This section describes how I searched for the strain along [100] under uniaxial stress at which the mean nearest-neighbour distance of TaAlS4 (Cmmm) equals 2.373 Å within 0.001 Å, with calculations at the PBEsol level in SIESTA 5.4.2. Only -2, -1, 0, +1 and +2 % can be used as settings.

Starting at 0 %, I obtain 2.369 Å.

I found the value to be too low. As stretching a crystal usually moves its atoms apart, the next setting to try was +1 %, and it gave 2.372 Å. This is within the tolerance of the target, so I stopped the search here.